For Co2SO (P-6m2), I searched for the pressure that sets its lattice parameter a to 3.0484 Å, within 0.0030 Å, using PBE in Quantum ESPRESSO. I could only run the calculations at 0, 2.5, 5 and 10 GPa, so the answer has to come from those settings.

I began with 0 GPa, which gives 3.0789 Å. So far the value was too high. It is well established that pressure usually shortens the lattice parameters, so the next setting to try was 2.5 GPa, and it gave 3.0633 Å. By a straight line through the last two points, the target should lie around 4.9 GPa. At 5 GPa, the nearest setting, the result is 3.0500 Å. This falls within the tolerance, and I stopped there.